Finding the pressure that gives AlGaIn2O6 (P-6m2) the band gap we want

The question was at which pressure the band gap of AlGaIn2O6 (P-6m2) reaches 1.97 eV, within 0.02 eV. I answered it with WC calculations in SIESTA 5.4.2. Only 0, 3, 6 and 9 GPa are available as settings for these runs.

At 6 GPa, the first result was 1.87 eV. It came out too low. To find out which way to go, I ran 0 GPa as well and got 1.64 eV. A linear estimate from the last two runs gives about 8.6 GPa. Running at 9 GPa, the nearest setting available, gave 1.98 eV. Since that falls inside the tolerance, no further runs were needed. In total it took three runs.